To find the biaxial strain in the (001) plane for which the volume per atom of Nb2W2Se7S (Pm) is 19.707 Å³ (within 0.070 Å³), I ran a series of PBE+D3(BJ) calculations in VASP. Only -2, -1, 0, +1 and +2 % can be used as settings.

At 0 %, the first calculation yields 20.163 Å³. At this point the result was too high. It is known that stretching a crystal usually gives it more volume, so the next run used −1 % and gave 19.827 Å³.

The last step went in the right direction but not far enough, so I continued to −2 %. It gives 19.488 Å³. I could not find a setting within the tolerance. The target of 19.707 Å³ falls between the results for the adjacent settings −2 % and −1 %. The nearest result is that of −1 %, 19.827 Å³. Linear interpolation between the two gives an estimate of about −1.4 % for the target.